## A screen of crystals with the zinc-blende structure for a chosen band gap

Which of 14 crystals with the zinc-blende structure has a band gap of 3.163 eV, within 0.200 eV? Candidates were calculated one after another with PBE0@PBE in GPAW 26.7.0. Structural relaxation had been carried out beforehand with PBEsol.

Each candidate's mean atomic mass, known in advance, appears in the table below.

```
candidate  mean atomic mass (u)
BeTe                       68.3
LiBr                       43.4
BeS                        20.5
ZnS                        48.7
SnC                        65.4
SiGe                       50.4
GaN                        41.9
AlSb                       74.4
SiC                        20.0
BN                         12.4
MgSe                       51.6
CdTe                      120.0
BeSe                       44.0
GaP                        50.3
```

Guided by earlier results for crystals with the zinc-blende structure, candidates were chosen on the basis that a higher mean atomic mass mostly goes with a smaller band gap among them.

With LiBr as the first candidate, the band gap is 6.912 eV.

Being too high, the value calls for a higher mean atomic mass. For AlSb, with 74.4 u, the result is 2.365 eV.

Assuming a linear relation between the last two points, the target corresponds to a mean atomic mass of roughly 69.0 u. Among the candidates left, BeTe is closest at 68.3 u, and it yields 3.246 eV.

Accordingly, this is the crystal being sought, found after three runs.